## Finding the biaxial strain in the (0001) plane that gives AlN (wurtzite) a chosen mean nearest-neighbour distance

At which biaxial strain in the (0001) plane does the mean nearest-neighbour distance of AlN (wurtzite) come to 1.901 Å, within 0.002 Å? We determine this with PBE+D4 in CP2K 2026.2. Only the settings -1.5, -0.75, 0, +0.75 and +1.5 % are open to calculation.

A first calculation at 0 % gives 1.884 Å. The current result is too low. It is known that stretching a crystal usually moves its atoms apart. The search accordingly steps to +0.75 %, where the value becomes 1.893 Å. From a linear estimate through the last two runs, the target lies at about +1.42 %. The closest setting we can use is +1.5 %, which gives 1.902 Å. With this value inside the tolerance, no further run is needed.

The runs described so far appear in the following table in the order of their completion.

| strain (%) | mean nearest-neighbour distance (Å) |
|---|---|
| 0 | 1.884 |
| 0.75 | 1.893 |
| 1.5 | 1.902 |